## Finding the biaxial strain in the (0001) plane that gives Ge3N4 (P6_3/m) a wanted density

We want the density of Ge3N4 (P6_3/m) to be 5.296 g/cm³, within 0.006 g/cm³, and vary the biaxial strain in the (0001) plane to get there. The calculations use PET-OMAD-S in UPET. The available settings are -1.5, -1, -0.5 and 0 %. Runs at other values are not possible.

We start at 0 % and obtain 5.254 g/cm³. So far the result is too low. From physics we know that stretching a crystal usually lowers its density. Following that, the next run is at -1 %, which gives 5.335 g/cm³. The linear estimate from the last two runs is about -0.52 %. The nearest setting that can be used is -0.5 %. It gives 5.294 g/cm³. That is close enough to the target 5.296 g/cm³, and the search ends after three runs.